**The thickness of a film with (100) faces required for a chosen band gap in Al2CuAgTe4 (I-42m)**

Our task is to locate the thickness of a film with (100) faces that brings the band gap of Al2CuAgTe4 (I-42m) to 0.65 eV, within 0.01 eV, by means of PBEsol+D3(BJ) calculations in GPAW. Before these calculations, the structures were relaxed with a different method, HSE06. Only the settings 6.1, 9.1, 12.1 and 15.2 Å may be used for runs. Intermediate values are not accessible.

The calculation at 15.2 Å, our starting point, gives 0.52 eV. The first run was placed at one end of the range of settings, and its result came out too low. Only settings on one side are left to try, so the search moves to 12.1 Å, which gives 0.62 eV. The change was in the right sense but too small. The next run is therefore made further on, at 6.1 Å, and gives 0.82 eV. Between 6.1 Å and 12.1 Å the target must be crossed. Accordingly we calculate at 9.1 Å and find 0.65 eV. This value is close enough to 0.65 eV, and the search is complete after four runs.